### Which biaxial strain in the (001) plane gives LaMg (CsCl type) the wanted mean nearest-neighbour distance

I looked for the biaxial strain in the (001) plane that gives LaMg (CsCl type) a mean nearest-neighbour distance of 3.400 Å, allowing 0.001 Å either way. The calculations use PBE+D3(BJ) in CP2K. The available runs cover -3, -2, -1 and 0 % and nothing in between.

I start at 0 % and get 3.413 Å. With the value too high, I used what is known from physics: stretching a crystal usually moves its atoms apart. That pointed me to −1 %, and the run gave 3.406 Å.

From a straight line through the last two runs I expect the target near −1.9 %, so I go to −2 %, the closest available. The result is 3.400 Å. This lies close enough to the target of 3.400 Å, and I stopped after three runs.